The aim was a mean nearest-neighbour distance of 1.850 Å for AlCuO2 (P6_3/mmc), within 0.001 Å, by varying the biaxial strain in the (0001) plane. Calculations used rigid-ion Morse in LAMMPS. Only -3.6, -2.4, -1.2 and 0 % are available as settings for the runs.

At 0 %, the result is 1.859 Å. It is known that stretching a crystal usually moves its atoms apart. The result so far was too high, so the next setting was -1.2 %. This gave 1.854 Å.

From a straight line through the last two results, the target lies at about -2.2 %. At -2.4 %, the closest setting, the value is 1.850 Å. This lies within the tolerance, which ends the search after three runs.

All runs described above are collected in the following table, in order.

```
strain (%),mean nearest-neighbour distance (Å)
0,1.859
-1.2,1.854
-2.4,1.850
```